InAs (wurtzite): matching a target minimum direct gap by adjusting the thickness of a film with (10-10) faces

This search asks which thickness of a film with (10-10) faces gives InAs (wurtzite) a minimum direct gap of 0.81 eV, within 0.05 eV. The calculations are done with PBE in VASP. Runs can be done at 3.8, 7.6, 11.3 and 15.1 Å, but not at any setting in between or beyond.

The first run, at 3.8 Å, gives 1.35 eV. The value from the first run, taken at one end of the settings, is too high. Settings on one side are all that is left to try. Next comes 7.6 Å, giving 0.79 eV. This lies within the tolerance, and we stop here after two runs.